# Finding the biaxial strain in the (0001) plane at which Si3N4 (P6_3/m) reaches a given volume per atom

In this exercise, the biaxial strain in the (0001) plane is varied until the volume per atom of Si3N4 (P6_3/m) equals 10.54 Å³ within 0.03 Å³. The values are calculated with PBE+D3 using CP2K 2026.2. The admissible settings for a run are -1.6, -0.8, 0, +0.8 and +1.6 %. No other values can be treated.

At -1.6 %, the initial run gives 10.28 Å³. Because stretching a crystal usually gives it more volume, a result that is too low tells us on which side of the current setting to look. The next run uses 0 % and yields 10.54 Å³. The result is within the tolerance, so the target of 10.54 Å³ is met and no further runs are needed.